At which pressure does the mean nearest-neighbour distance of GaBPN (P3m1) come to 1.757 Å, to within 0.003 Å? Calculations with MACE-MPA-0 in MACE are used to answer this. Calculations are available only at the following settings: 0, 5, 10 and 15 GPa.

The first run, at 0 GPa, gives 1.801 Å. So far the result is too high. It is known that pressure usually brings the atoms closer together. The search therefore moves to 5 GPa, which yields 1.779 Å. From the last two runs, a linear estimate puts the target at about 10.0 GPa. Of the settings available, 10 GPa lies closest, and there the result is 1.756 Å. This lies within the tolerance around the target of 1.757 Å, and the search ends after three runs.